**Picking a crystal by its electron affinity: a look at films with (010) faces**

The search is for one of 15 films with (010) faces with an electron affinity of 4.2 eV, give or take 0.1 eV. Each candidate is calculated in turn with PBEsol in GPAW 26.7.0. The table below collects the band gap of each candidate, taken from earlier calculations.

```json
[
  {"candidate": "SrCaH4(010)", "crystal structure": "–", "film": "14 Å, H at the surface", "band gap (eV)": 2.774},
  {"candidate": "Al4GaAs5(010)", "crystal structure": "Cm", "film": "6.0 Å", "band gap (eV)": 0.213},
  {"candidate": "PdSeS(010)", "crystal structure": "Pca2_1", "film": "5.9 Å", "band gap (eV)": 0.832},
  {"candidate": "Li4BrCl3(010)", "crystal structure": "C2/m", "film": "5.5 Å", "band gap (eV)": 4.337},
  {"candidate": "Li2AgCl3(010)", "crystal structure": "Immm", "film": "7.9 Å", "band gap (eV)": 2.963},
  {"candidate": "Sr2BrCl3(010)", "crystal structure": "–", "film": "13 Å, Br at the surface", "band gap (eV)": 4.498},
  {"candidate": "HfSnS3(010)", "crystal structure": "Pnma", "film": "5.5 Å", "band gap (eV)": 1.551},
  {"candidate": "In6Sb2AsP3(010)", "crystal structure": "Cm", "film": "19.5 Å", "band gap (eV)": 0.338},
  {"candidate": "BaSeS(010)", "crystal structure": "Cc", "film": "9.6 Å", "band gap (eV)": 1.354},
  {"candidate": "CaZnF4(010)", "crystal structure": "Cmmm", "film": "14.1 Å", "band gap (eV)": 4.288},
  {"candidate": "Al3InAs4(010)", "crystal structure": "Cm", "film": "8.2 Å", "band gap (eV)": 1.094},
  {"candidate": "SrSO3(010)", "crystal structure": "P2_1/m", "film": "10.5 Å", "band gap (eV)": 3.853},
  {"candidate": "AlGa2As3(010)", "crystal structure": "Cmc2_1", "film": "3.5 Å", "band gap (eV)": 1.939},
  {"candidate": "GeSnTeSe(010)", "crystal structure": "Cm", "film": "4.2 Å", "band gap (eV)": 0.624},
  {"candidate": "Si2CSO(010)", "crystal structure": "Cc", "film": "6.2 Å", "band gap (eV)": 3.593}
]
```

Among films with (010) faces, a larger band gap has mostly gone together with a smaller electron affinity in earlier results. That helps decide which candidate to try.

First up is SrSO3(010), and its electron affinity is 2.0 eV.

The result is below the target, so we turn to a crystal with a smaller band gap, namely PdSeS(010) (0.832 eV), which gives 4.5 eV.

Drawing a straight line through the last two points suggests a band gap of roughly 1.195 eV. The nearest remaining candidate is Al3InAs4(010) (1.094 eV), which gives 4.2 eV.

That matches the target of 4.2 eV, so this crystal is the one the search was after.